### Progress report: searching crystals of space group R32 for a chosen density

We are looking for a crystal among 12 crystals of space group R32 whose density is 5.6 g/cm³, to within 0.1 g/cm³. Each candidate is calculated with MACE-MPA-0+D3(BJ) in MACE 0.3.16, one after the other.

Below is the mean atomic mass of each candidate, which is available before any of the new calculations.

```
candidate   mean atomic mass (u)
YAlO3                         33
ScInO3                        42
YGaO3                         41
Al5GaN6                       24
LuInO3                        68
MgZrAl2O6                     27
YInO3                         50
Y2ZrPbO6                      57
CaTiAl2O6                     24
Mg3Zn3Se5O                    57
AlBiO3                        57
LuAlO3                        50
```

Earlier results for crystals of space group R32 show that those with a higher mean atomic mass mostly have a higher density. We use this to guide the choice of candidates. A first run for YAlO3 yields 4.7 g/cm³. That is too low, so the next candidate should have a higher mean atomic mass. We chose YGaO3, whose mean atomic mass is 41 u, and it gives 5.6 g/cm³. This crystal is the one we were looking for, so the search stops here.